For Ir (hcp) I wanted the biaxial strain in the (11-20) plane at which the maximum zone-centre phonon frequency without LO shift reaches 170.4 cm⁻¹, within 2.0 cm⁻¹. I searched for it with optB88-vdW calculations in SIESTA. The settings are limited to 0, +1.2, +2.4 and +3.6 %, so any run has to use one of them.

At 0 %, the first run gave 192.4 cm⁻¹.

My first run used a setting at one end of the available range, and its value was already too high. That left only the settings on one side, so I ran +1.2 % next, which gave 171.1 cm⁻¹.

Since this lies within the tolerance, no further runs were needed. The search took two runs in total.